Calculations with PET-OMAD-S in UPET were used to determine the pressure at which TaNb3N4 (P3m1) attains a mean nearest-neighbour distance of 2.173 Å, within 0.001 Å. Within this study, runs can be made at 0, 3, 6 and 9 GPa and at no other setting.

Starting from 0 GPa, we obtain 2.191 Å. At this stage the result was too high. It is known that pressure usually brings the atoms closer together, so 6 GPa was chosen next, giving 2.179 Å.

Linear estimation from the last two results places the target near 9.0 GPa, so we ran 9 GPa, which yields 2.173 Å. This lies within the tolerance, and the search for 2.173 Å ended after three runs.

The runs described above are listed below in the order in which they were performed.

| pressure (GPa) | mean nearest-neighbour distance (Å) |
|---|---|
| 0 | 2.191 |
| 6 | 2.179 |
| 9 | 2.173 |